### Picking a crystal by mean nearest-neighbour distance from among crystals that contain niobium

Among 14 crystals that contain niobium, we are looking for one with a mean nearest-neighbour distance of 2.666 Å, within 0.020 Å. We compute the mean nearest-neighbour distance for one crystal after another, using SevenNet-l3i5 in SevenNet 0.13.0. For every candidate we already know the mean atomic mass, listed below.

```
candidate    structure  mean atomic mass (u)
NbNO            P2_1/c                 40.97
Nb2MoN3          P-6m2                 53.96
Na2Nb2Se3O3         R3                 51.67
Sr2NbPO6        P4/mmm                 39.51
Cs4NbPtF12       P-3m1                 58.20
TaNbN2            Pmma                 75.47
NbCo3Cu3Ru       P-4m2                 70.18
ZrNbO4          P4/mmm                 41.35
LiNbS3             R3c                 39.21
Nb3Ir            Pm-3n                117.73
SrNbAl2O6        I-42m                 33.05
SrNbO3          P4/mbm                 45.70
TiNbO4            Imm2                 34.13
Nb2AlCN2          I4mm                 42.14
```

To choose the next candidate, we lean on earlier results for crystals that contain niobium, which show that those with a higher mean atomic mass mostly have a larger mean nearest-neighbour distance.

Starting with Nb2MoN3, the mean nearest-neighbour distance is 2.212 Å. As the result falls short of the target, Nb3Ir, with a higher mean atomic mass of 117.73 u, is calculated next and gives 2.668 Å. That matches the target of 2.666 Å, and we can stop after two runs.